A crystal with a maximum lasting d-shell moment of 3.30 μB (tolerance 0.10 μB) is sought among 10 crystals that contain cobalt. Each candidate is calculated in turn, using PBEsol+DMFT in w2dynamics. Prior to these calculations, all structures had been relaxed with PBEsol. DMFT describes the paramagnet at 600 K.

For reference, the maximum instantaneous d-shell moment of each candidate, known from previous calculations, is tabulated here.

```
candidate	structure	max. instantaneous moment of a d shell (μB)
Al2Fe4Co	R-3m	2.3
Mn3GaCo4	P4/mmm	3.5
FeCo5	P-62m	2.2
FeCoSi	P-3m1	2.6
Mn4Co2SiSn	P-4m2	3.3
ZrGa5Co	P4/mmm	1.3
TiCo	CsCl type	1.6
Mn2AlCo4Ge	P4/mmm	3.5
CoW	CsCl type	1.6
Co5Cu3	R-3m	1.7
```

For crystals that contain cobalt, a larger maximum instantaneous d-shell moment has mostly been found together with a larger maximum lasting d-shell moment in earlier results. The next candidate was selected on this basis.

The search begins with FeCo5, which gives 1.42 μB. Below target, hence a candidate with a larger maximum instantaneous d-shell moment: Mn3GaCo4 (maximum instantaneous d-shell moment 3.5 μB) gives 3.29 μB. With this result the search ends, since this crystal is the one being looked for.